### Selecting from crystals of two elements a crystal with a wanted density

Problem: 9 crystals of two elements are candidates for a density of 5.89 g/cm³, within 0.20 g/cm³. We calculate them one by one with PBE in VASP. Known beforehand is the mean atomic mass of every candidate:

| candidate | structure | mean atomic mass (u) |
|---|---|---|
| Al5Ni | P-6m2 | 32.3 |
| Ga2H | Pn-3m | 46.8 |
| B3As4 | I-43d | 47.4 |
| LiBr | rock salt | 43.4 |
| Hf2B3 | Pm-3m | 77.9 |
| MnF2 | P-3m1 | 31.0 |
| Na2H5 | I4/m | 7.3 |
| ZnRe | CsCl type | 125.8 |
| Cd2As3 | P-3m1 | 89.9 |

Earlier results for crystals of two elements show mean atomic mass and density mostly rising together: a higher mean atomic mass, a higher density. The next candidate is chosen accordingly. First, ZnRe. Its density comes out as 14.81 g/cm³. Since the value is too high, LiBr follows, its mean atomic mass being lower at 43.4 u. It yields 3.45 g/cm³. A linear estimate places the target at about 61.1 u in mean atomic mass. Of the remaining crystals, B3As4 (47.4 u) is nearest. Result: 5.05 g/cm³. Too low, so the next pick has a higher mean atomic mass: Hf2B3, 77.9 u, giving 8.80 g/cm³. After four runs, the search for 5.89 g/cm³ stops without a match. The results and the search rule require a mean atomic mass between 47.4 u and 77.9 u, and none of the remaining candidates lies in that interval. The nearest value found was 5.05 g/cm³, for B3As4.